We calculate the volume per atom of SrTe (rock salt) with PET-OMAD-S in UPET at several values of the share of Sr replaced by Ca until it equals 32.532 Å³ within 0.200 Å³. The search is restricted to the settings 0, 25, 50, 75 and 100 %.

The first run, at 0 %, gives 36.054 Å³. With the extreme setting the value is too high, which leaves settings on one side only. 50 % comes next and gives 33.745 Å³. The last two runs, joined by a straight line, point to about 76 %. At 75 %, the closest available, the result is 32.434 Å³. This lies within the tolerance. Done after three runs.